The task is to pick out, among 11 films that contain chlorine, one with a minimum direct gap of 3.0 eV, within 0.1 eV. Each candidate is calculated in turn with PBEsol in GPAW. The table below gathers the mean nearest-neighbour distance of each candidate, taken from earlier calculations.

```
candidate        crystal structure                     film  mean nearest-neighbour distance (Å)
BaClF(100)                  P4/nmm                    8.7 Å                                 2.73
Cs2TeCl6(111)                Fm-3m                    6.0 Å                                 2.76
NaAgCl2(001)                     –  11 Å, Na at the surface                                 2.72
RbGeCl3(100)                P2_1/m                   21.9 Å                                 2.52
Cs5I2Cl3(110)                    –   14 Å, I at the surface                                 3.53
Cu2AsCl(11-20)                P3m1                    5.0 Å                                 2.30
CaClF(111)                       –    8 Å, F at the surface                                 2.78
Cs2TiCl6(111)                Fm-3m                   11.8 Å                                 2.61
NaAgBrCl(11-20)                R3m                    6.1 Å                                 2.58
AgBiSCl2(100)                 Cmcm                    8.0 Å                                 2.57
Rb2PdCl6(111)                Fm-3m                   22.8 Å                                 2.57
```

Earlier results for films that contain chlorine offer a useful guide: among them, a larger mean nearest-neighbour distance mostly goes with a larger minimum direct gap. That pattern shapes the choice of which candidate to try.

The first candidate is AgBiSCl2(100), and its minimum direct gap comes out at 1.6 eV. The value lies below the target. A larger mean nearest-neighbour distance is needed, and CaClF(111), with 2.78 Å, gives 5.0 eV. Following a straight line through the last two points leads to a mean nearest-neighbour distance of about 2.66 Å. The best match left is Cs2TiCl6(111), with 2.61 Å, and the calculation returns 2.3 eV. Being too low, the result points towards a larger mean nearest-neighbour distance, so Cs2TeCl6(111) is tried next. Its mean nearest-neighbour distance is 2.76 Å, and it yields 3.0 eV. The result sits close enough to the target to settle the matter, and the search ends with this crystal after four runs.